The target is a mean nearest-neighbour distance of 2.4321 Å for Ga4SbAsP2 (Amm2), to within 0.0010 Å. Runs with r2SCAN in the unnamed code at different values of the strain along [100] under uniaxial stress are used to locate it. We were able to run the calculations at -3, -1.5, 0, +1.5 and +3 %, and at no other settings.

The first run, at 0 %, gives 2.4205 Å. With the value too low, the choice of the next setting follows from the fact that stretching a crystal usually moves its atoms apart. Accordingly, +3 % is tried next, and it yields 2.4316 Å. The result is close enough to the target of 2.4321 Å, and the search stops after two runs.